Which of 10 crystals of space group Imm2 has a maximum atomic spin moment of 2.30 μB, to within 0.10 μB? To answer this, candidates are calculated one after another with r2SCAN, using the unnamed plane-wave code. Prior to these calculations, the crystal structures had been relaxed with PBEsol.

The table below records the density of states near the Fermi level of the candidates, taken from earlier calculations.

```
candidate,DOS within 0.2 eV of the Fermi level (states/eV per atom)
LaSmPt2Rh2,0.935
VSi4C5,0.224
MnFe2Co2,0.903
Mn3FeNiPd3,0.479
KCrSbO3,0.264
KLaCrO3,0.148
FeCoNi,0.796
Fe3CoNi3,0.746
KCrBiO3,0.268
Zn2CuO3,0.450
```

Earlier results for crystals of space group Imm2 show that those with a higher density of states near the Fermi level mostly have a larger maximum atomic spin moment, and this guides the choice of candidates.

The first candidate is KCrBiO3, whose maximum atomic spin moment comes out as 2.44 μB.

Since the value exceeds the target, the next candidate was chosen with a lower density of states near the Fermi level. This is VSi4C5, at 0.224 states/eV per atom, and the result was 0.76 μB.

The last result is too low, so a crystal with a higher density of states near the Fermi level was taken next: KCrSbO3, with a density of states near the Fermi level of 0.264 states/eV per atom. It gave 2.41 μB.

After three runs, the search is closed without a suitable crystal. The results obtained, read together with the guiding rule, place the required density of states near the Fermi level between 0.224 states/eV per atom and 0.264 states/eV per atom. No untried candidate lies within these bounds. The nearest value recorded was 2.41 μB, for KCrSbO3.